We look for a crystal among 12 crystals that contain phosphorus whose Young's modulus is 194.7 GPa, to within 7.0 GPa. Each candidate is calculated in turn with PET-OMat-S, using UPET.

The table below gives the mean nearest-neighbour distance of the candidates, as obtained in earlier calculations.

```
candidate             mean nearest-neighbour distance (Å)
Al4SbAs2P (Amm2)                                     2.46
Ga3In3SbAsP4 (Pm)                                    2.49
TaNb4P5 (Amm2)                                       2.55
GaInBiP (R3m)                                        2.53
WMoP2O10 (P4mm)                                      1.64
CeFeCoP2 (I-4m2)                                     2.37
YInP2 (R-3m)                                         2.79
Ga4In4SbAs5P2 (Fmm2)                                 2.54
Al6Sb2As3P (C2)                                      2.50
SmCoPF (P4/nmm)                                      2.36
Al2Ga2InP5 (I-4m2)                                   2.41
GaB4P5 (Cm)                                          2.01
```

Earlier results for crystals that contain phosphorus show that those with a larger mean nearest-neighbour distance mostly have a lower Young's modulus. This guides the choice of the next candidate.

1. Starting with Al4SbAs2P, we obtain a Young's modulus of 89.5 GPa.
2. This is too low, so a crystal with a smaller mean nearest-neighbour distance is next: GaB4P5, whose mean nearest-neighbour distance is 2.01 Å. It gives 253.6 GPa.
3. The result lies above the target. We therefore move to a larger mean nearest-neighbour distance and calculate SmCoPF (2.36 Å), which yields 190.3 GPa.

This crystal is the one sought, and the search ends with three runs in total.